The question is which of 11 crystals that contain silicon has a minimum direct gap of 8.66 eV, within 0.30 eV. I calculated the minimum direct gap with TASK in VASP 6.6.1, one candidate at a time. The structures themselves come from an earlier relaxation with r2SCAN, not with the method used here.

The table lists the mean atomic mass of each candidate, which was known beforehand:

```
candidate              mean atomic mass (u)
SiO2 (C222_1)                            20
CdSiSbAs (I2_12_12_1)                    84
Si5Ge (P3m1)                             36
Mg3Si2GeP6 (C2)                          32
CuSiAsS (R3m)                            50
Zn3Si2GeP6 (C2)                          43
MgSiSbAs (I2_12_12_1)                    62
ZnSiP2 (I-42d)                           39
SiO2 (P3_221)                            20
ZnGa2SiN4 (I-42m)                        36
Si3Sn3N8 (Pm)                            39
```

The earlier results for crystals that contain silicon point to a trend: a higher mean atomic mass mostly goes along with a smaller minimum direct gap. That's what guides the choice here.

1. ZnSiP2 comes first, at 2.00 eV.
2. That's too low, so next is a crystal with a lower mean atomic mass: SiO2 (C222_1), at 20 u. It gives 8.76 eV.

This one meets the target of 8.66 eV, so the search ends here after two runs.